The task is to find, among 10 crystals of space group Imma that contain carbon, a crystal whose formation energy is -0.643 eV/atom within 0.060 eV/atom. The calculations use PBEsol in VASP. They are done one candidate at a time. For each candidate, earlier calculations provide the volume per atom. These values are collected below.

\begin{tabular}{lr}
\hline
candidate & volume per atom (Å³) \\
\hline
Sn2C & 20.343 \\
NbVC2 & 9.954 \\
Ge4C & 18.412 \\
ZrHfC2 & 12.475 \\
Pb2C & 23.962 \\
TiTaC & 13.201 \\
Hf2TaNbC4 & 11.529 \\
SiC2N4 & 6.970 \\
Ge2C & 14.998 \\
Si2C & 12.112 \\
\hline
\end{tabular}

Among crystals of space group Imma that contain carbon, a larger volume per atom mostly goes with a higher formation energy. Earlier results show this. It guides which candidate to try next.

We calculate Pb2C first. Its formation energy is 0.791 eV/atom. The last result is too high. So the next candidate has a smaller volume per atom: ZrHfC2, at 12.475 Å³. It gives -0.980 eV/atom. Drawing a straight line through the last two results gives about 14.661 Å³ for the volume per atom. Of those left, Ge2C (14.998 Å³) is nearest: 0.532 eV/atom. The linear estimate from the last two results is a volume per atom of about 13.037 Å³. Among the remaining candidates, TiTaC is nearest, with 13.201 Å³. The result is -0.624 eV/atom. This crystal is the one sought. The search took four runs.